### Value of strain along [1-100] under uniaxial stress giving a required volume per atom for MoAsI (R3m)

Runs with PBE+D3(BJ) in GPAW determine at which strain along [1-100] under uniaxial stress the volume per atom of MoAsI (R3m) comes to 21.534 Å³, within 0.020 Å³. The available settings are limited to -1, 0, +1 and +2 %.

At 0 % the result is 21.346 Å³. So far the result is too low, and because stretching a crystal usually gives it more volume, the search moves to +1 %: 21.467 Å³. A straight line through the last two runs reaches the target at about +1.6 %. The nearest available setting, +2 %, gives 21.588 Å³. No setting meets the tolerance. The target of 21.534 Å³ lies between the results for the neighbouring settings +1 % and +2 %, but neither is close enough. The closer is +2 %, with 21.588 Å³. A straight line between the two reaches the target at about +1.6 %.